Matching a desired band gap within a set of crystals that contain tin

We look for a crystal among 9 crystals that contain tin whose band gap is 2.919 eV, to within 0.100 eV. Each candidate is calculated in turn with rev-vdW-DF2, using CP2K. Before these calculations, all structures were relaxed with r2SCAN. The following table lists the candidates together with their known mean atomic mass.

```
candidate	structure	mean atomic mass (u)
KLiSn4Cl10	I422	55
CuAu2Sn3	P6_3/mmc	136
Ni3Cu3Sn2	Pm	76
Sn4PbTe4Se	I4/mmm	127
Ba2ZrSnO6	Fm-3m	58
Si3SnO8	P2/m	28
SnC	P3m1	65
HfSn3O8	C222	55
LiMgPdSn	P4/nmm	64
```

Among crystals that contain tin, a higher mean atomic mass has mostly gone together with a smaller band gap in earlier results. The search uses this as a guide.

We start with SnC, which gives 1.673 eV. Since the value is too low, the next candidate is Si3SnO8, with a lower mean atomic mass of 28 u. Its result is 3.033 eV. Since the value is too high, the next candidate is KLiSn4Cl10, with a higher mean atomic mass of 55 u. Its result is 2.870 eV. This crystal is the one sought, and the search ends with three runs in total.